# Target elastic constant C11: a search through crystals that contain silicon

The question was which of 15 crystals that contain silicon came to an elastic constant C11 of 353.1 GPa, within 10.0 GPa. Candidates were calculated one after the other with PBEsol in the unnamed plane-wave code.

The volume per atom of each candidate was already known from earlier calculations:

```
candidate           volume per atom (Å³)
SiC (I-4m2)                       10.529
HfMo2SiC4 (P3m1)                  12.717
CoSi (P2_13)                      10.545
TiVSi2 (P4/mmm)                   14.999
ZrSiO4 (F-43m)                    23.342
ThCu2Si2 (P4/nmm)                 16.209
VMo4Si2Ge (I4/mcm)                14.009
ThRu2Si2 (I4/mmm)                 16.907
W6Si2Ge (P-62m)                   14.713
VSi2 (I4/mmm)                     12.507
Fe6Si2B (P-62m)                   10.380
HfCu2Si2 (I4/mmm)                 13.864
IrRuSiGe (P4mm)                   13.385
NbVSi (P3m1)                      15.522
BaNa2SiSe4 (I-42m)                27.344
```

Guide for the choice: in earlier results for crystals that contain silicon, those with a larger volume per atom mostly had a lower elastic constant C11.

1. The first crystal calculated was BaNa2SiSe4, with a result of 58.3 GPa.
2. Result too low. Moved to a smaller volume per atom with W6Si2Ge (14.713 Å³): 279.1 GPa.
3. From a straight line through the last two points, the target lay at a volume per atom of about 10.480 Å³. SiC, at 10.529 Å³, was the closest match left, and it gave 317.4 GPa.
4. Too low, so a crystal with a smaller volume per atom was taken next: Fe6Si2B (volume per atom 10.380 Å³). It gave 356.0 GPa.

That matched the target of 353.1 GPa within the tolerance, and the search among crystals stopped here.